Which of 8 films with (110) faces reaches an electron affinity of 1.50 eV? A deviation of up to 0.07 eV is accepted. The candidates are calculated one after the other, using optB88-vdW in SIESTA. The following table gives the band gap of the candidates. These values come from earlier calculations.

```
candidate      crystal structure                     film  band gap (eV)
Cd3Te2Se(110)                  –  14 Å, Se at the surface          0.956
ZrSnS4(110)                 Imma                    5.1 Å          0.833
CdTe(110)                      –  14 Å, Te at the surface          1.128
SiC(110)             zinc blende          6.2 Å, H-capped          2.644
Cd3Te2S(110)                   –   14 Å, S at the surface          0.822
Si(110)                  diamond          3.8 Å, H-capped          2.247
LiCl(110)              rock salt                   14.3 Å          5.204
CdSnP2(110)                I-42d                    4.2 Å          1.265
```

Earlier results cover films with (110) faces. Within this group, the electron affinity is mostly smaller when the band gap is larger. This trend guides the next choice.

1. CdTe(110) is calculated first. It gives 4.08 eV.
2. Since the value is too high, LiCl(110) follows. Its band gap of 5.204 eV is larger. The calculation gives 1.46 eV.

This is the crystal looked for. The search concludes.